## Solution: a crystal among crystals that contain germanium with a set bulk modulus

Problem: find a crystal among 9 crystals that contain germanium with a bulk modulus of 206 GPa, within 3 GPa. Method: calculate the bulk modulus with r2SCAN in the unnamed code, candidate by candidate.

The volume per atom of the candidates, from earlier calculations, is as follows.

| candidate | structure | volume per atom (Å³) |
|---|---|---|
| CaGeO3 | cubic perovskite | 10.402 |
| Si2GeSn3N8 | Cm | 10.982 |
| CoGe2 | fluorite | 14.642 |
| Zn2Ge3 | C2/m | 17.602 |
| SiGe2Sn3N8 | Cm | 11.275 |
| Si4GeC5 | P3m1 | 10.643 |
| BaGeO3 | cubic perovskite | 12.019 |
| Ge3Sn3N8 | Imm2 | 11.577 |
| SrGeO3 | cubic perovskite | 11.000 |

Among crystals that contain germanium, a larger volume per atom mostly goes with a lower bulk modulus, according to earlier results. We use this to choose the next candidate.

1. We begin with Si4GeC5. Its bulk modulus comes out as 220 GPa.
2. Too high. A larger volume per atom should help, so the next candidate is SiGe2Sn3N8, with a volume per atom of 11.275 Å³. It gives 214 GPa.
3. The linear estimate from the last two results is a volume per atom of about 12.118 Å³. Of the crystals left, BaGeO3, at 12.019 Å³, is nearest, and it gives 170 GPa.
4. A linear estimate based on the last two results points to a volume per atom of about 11.410 Å³. We take Ge3Sn3N8, whose volume per atom of 11.577 Å³ is closest among those left, and get 206 GPa.

The search is therefore complete after four runs, and this crystal is the answer.